Among 13 crystals of space group R3m, we seek a Young's modulus of 104.29 GPa, allowing a deviation of 10.00 GPa. Calculations with PET-OMat-S in UPET 0.3.1 proceed one candidate at a time.

The following table gives, for every candidate, the mean nearest-neighbour distance known from earlier calculations.

| candidate | mean nearest-neighbour distance (Å) |
|---|---|
| Mg3Hg2Se3S2 | 2.56 |
| SiGePb2 | 2.74 |
| Zr2Hf3CN4 | 2.28 |
| Mn2CoPdSb2 | 2.54 |
| Zn7Se3S4 | 2.39 |
| HfTa4W2C7 | 2.22 |
| Si9C | 2.22 |
| ScAuTe2 | 2.77 |
| VGaC2 | 1.92 |
| SrTiNi2P2 | 2.40 |
| Cu3Pd3Sn2 | 2.65 |
| Ga2In2Sb3As | 2.67 |
| Si3GePbC5 | 1.93 |

The choice of the next candidate follows a trend seen in earlier results for crystals of space group R3m: a larger mean nearest-neighbour distance mostly comes with a lower Young's modulus.

For Cu3Pd3Sn2, our first candidate, the calculation yields 51.20 GPa. Since the result falls short of the target, the next candidate has a smaller mean nearest-neighbour distance. We take Mn2CoPdSb2 (2.54 Å) and find 104.48 GPa. The result meets the target of 104.29 GPa, so this crystal is the one sought.